Choice of biaxial strain in its plane for a target band gap of GaIn3Se3S (single layer)

Target: a band gap of 1.704 eV for GaIn3Se3S (single layer), within 0.050 eV. The biaxial strain in its plane is varied, and each run is calculated with HSE06@PBE in GPAW 26.7.0. The calculations use structures relaxed with PBE. Calculations are available only at -2.4, -1.2, 0, +1.2 and +2.4 %.

The first run, at 0 %, gives 2.211 eV. This lies above the target. To find the direction, a second run is made at −1.2 %, which gives 2.434 eV. By linear estimate from the last two runs, the target lies at about +2.7 %. The run at +2.4 %, the nearest setting available, gives 1.736 eV. The run at +2.4 % gives 1.736 eV and meets the target of 1.704 eV, after three runs.